# Finding the pressure that gives FePb2BiO6 (Fm-3m) the wanted density

We want the pressure at which FePb2BiO6 (Fm-3m) has a density of 9.18 g/cm³, give or take 0.03 g/cm³. I used MACE-MPA-0 in MACE to find it. I can only run it at 0, 2.5, 5 and 7.5 GPa.

At 0 GPa, the first result is 9.12 g/cm³. The current value is too low. The relevant fact here is that pressure raises the density. Following it, the next setting is 2.5 GPa. That run gives 9.28 g/cm³. The search ends without a match. The results for 0 GPa and 2.5 GPa bracket 9.18 g/cm³, and there is no setting between these two. Still, neither is close enough. I would report 0 GPa, which gives 9.12 g/cm³ and is the closer of the two. A linear estimate puts the crossing at about 0.9 GPa.